### Worked example: choosing from crystals that contain antimony by Debye temperature

Among 8 crystals that contain antimony, which one has a Debye temperature equal to 334.0 K, to within 4.0 K? We answer this by calculating the Debye temperature of candidates in turn, using r2SCAN+D3(BJ) in VASP. For every candidate the mean atomic mass is known beforehand, as listed here.

```
candidate           mean atomic mass (u)
InAlSb2 (P3m1)                        96
In3SbAsP (Imm2)                       95
GaSb (wurtzite)                       96
In3Sb2P (Imm2)                       103
InSb (wurtzite)                      118
Al3GaSb2As2 (Amm2)                    68
Al3GaSb2P2 (P-4m2)                    57
Ga3SbAsP (Imm2)                       73
```

Earlier results for crystals that contain antimony show that those with a higher mean atomic mass mostly have a lower Debye temperature. We use this to guide the choice. The first candidate is GaSb, whose Debye temperature comes out at 267.0 K. The result is below the target. The next candidate should have a lower mean atomic mass, and Ga3SbAsP, at 73 u, gives 316.8 K. The straight line through the last pair of results reaches the target at a mean atomic mass of about 65 u. We therefore take Al3GaSb2As2, whose mean atomic mass is 68 u, and find 331.9 K. This crystal is therefore the one we wanted, found after three runs.